### The density of crystals of space group P-3m1 and the choice of a candidate

Which of 15 crystals of space group P-3m1 has a density of 5.549 g/cm³, within 0.200 g/cm³? The density is calculated with MACE-MPA-0 in MACE 0.3.16, one candidate at a time. The table below gives the known mean atomic mass of every candidate.

| candidate | mean atomic mass (u) |
|---|---|
| GeSn2S3 | 67.70 |
| NbV2B2C | 38.07 |
| Ta2W | 181.91 |
| HfNb2O6 | 51.14 |
| Sr3Ta2NbO9 | 57.44 |
| Hf2TiC2N | 73.81 |
| CuMo2 | 85.15 |
| Sr2CaSe3 | 75.37 |
| TiMo3C2N2 | 48.47 |
| ZrTaAlC | 77.79 |
| NaCoO2 | 28.48 |
| GaAu2BiO4 | 92.08 |
| AlIn2Cu3O6 | 45.27 |
| La2YAl3O9 | 39.44 |
| FeCo3 | 58.16 |

The choice is guided by earlier results for crystals of space group P-3m1: in these, a higher mean atomic mass mostly accompanies a higher density.

First, ZrTaAlC is calculated, giving 8.252 g/cm³.

As the value is above the target, TiMo3C2N2 is tried next, having a lower mean atomic mass (48.47 u). It yields 7.912 g/cm³.

This is too high, so a crystal with a lower mean atomic mass is taken next: NaCoO2, whose mean atomic mass is 28.48 u. It gives 4.753 g/cm³.

Drawing a straight line through the two latest results gives a mean atomic mass of about 33.52 u. NbV2B2C, with 38.07 u, is closest among those left and yields 6.072 g/cm³.

Status: no match. Wanted mean atomic mass: between 28.48 u and 38.07 u, as inferred from the results so far and the search rule. Untried candidates in that range: none. Closest result: NbV2B2C, 6.072 g/cm³.